**Search over biaxial strain in its plane for a target ionisation energy of WMoSe2S2 (single layer)**

I wanted to find the biaxial strain in its plane at which the ionisation energy of WMoSe2S2 (single layer) reaches 5.723 eV, within 0.006 eV, using r2SCAN calculations in VASP. All structures used here had first been relaxed with PBEsol. Calculations can be carried out at -0.8, 0, +0.8 and +1.6 % and at no other setting.

The first run, at 0 %, gave 5.646 eV. With the value too low and only one run done, I chose -0.8 % as a probe. It gave 5.612 eV. From a straight line through the last two runs I expected the target near +1.81 %. The run at +1.6 %, the nearest setting, gave 5.724 eV. The result lies within the tolerance of the target, so no further runs are needed.